## Selecting one of the crystals of space group Cm that contain germanium by its minimum direct gap

Among 10 crystals of space group Cm that contain germanium, we look for one with a minimum direct gap of 1.0 eV within 0.1 eV. The minimum direct gap is calculated for one candidate at a time with r2SCAN in VASP. The mean nearest-neighbour distance of each candidate is known from earlier calculations. The values are listed below.

| candidate | mean nearest-neighbour distance (Å) |
|---|---|
| Y2SiGeO7 | 1.78 |
| Ge2BiSbS5 | 2.49 |
| ZrTi2GeO8 | 1.92 |
| Si13Ge | 2.36 |
| HfGa4Si2GeO14 | 1.74 |
| BaAg2GeSe3S | 2.51 |
| Ge2Sn2Te3Se | 2.83 |
| Ge6Te5Se | 2.76 |
| Ge6TeSe5 | 2.62 |
| Si5Ge | 2.35 |

Earlier results for crystals of space group Cm that contain germanium show that those with a larger mean nearest-neighbour distance mostly have a smaller minimum direct gap. This guides the choice among the candidates. Candidate 1 is Ge2Sn2Te3Se. Its minimum direct gap is 0.6 eV. Since the value is too low, Ge6Te5Se is taken next for its smaller mean nearest-neighbour distance of 2.76 Å. The result is 0.8 eV. A linear estimate from the last two results places the target near a mean nearest-neighbour distance of 2.69 Å. The closest remaining candidate is Ge6TeSe5, at 2.62 Å, which gives 0.7 eV. Contrary to the expected trend, Ge6TeSe5 lies further from the target. The mean nearest-neighbour distance alone does not decide the outcome. Since the value is too low, BaAg2GeSe3S is taken next for its smaller mean nearest-neighbour distance of 2.51 Å. The result is 1.0 eV. This value is within the tolerance. The search ends with this crystal, after four runs.